The question is which of 12 crystals that contain tungsten reaches an elastic constant C12 of 85.37 GPa within 6.00 GPa. Each candidate gets its own PBEsol calculation in VASP 6.6.1. I list the formation energy of each candidate here, as known from earlier calculations.

| candidate | structure | formation energy (eV/atom) |
|---|---|---|
| TaW2C3 | P-6m2 | -0.24 |
| TaVW2 | P4/mmm | -0.04 |
| Ti3Al2W3 | R32 | -0.16 |
| WSi2 | P6_222 | -0.38 |
| WMoC | R3m | -0.09 |
| Ag2WO4 | spinel | -1.21 |
| W2Si3Ge | P4mm | -0.33 |
| NbW2Mo | P4mm | -0.08 |
| ZrW2 | cubic Laves | -0.14 |
| TaWN | P3m1 | -0.47 |
| TiTaRuW | F-43m | -0.13 |
| TaRhWMo | F-43m | -0.04 |

For crystals that contain tungsten, earlier results suggest that the elastic constant C12 is mostly higher when the formation energy is higher. I pick the next candidate with this in mind. My first calculation is for ZrW2. The result is 175.76 GPa. That is too high, so I take a crystal with a lower formation energy: TaWN, with -0.47 eV/atom. It gives 194.74 GPa. With TaWN the value went the wrong way, contrary to the rule of thumb. The formation energy alone does not decide it, and I go on. To bring the value down I go to a lower formation energy: Ag2WO4 at -1.21 eV/atom gives 84.55 GPa. Ag2WO4 meets the target with 84.55 GPa, after three runs.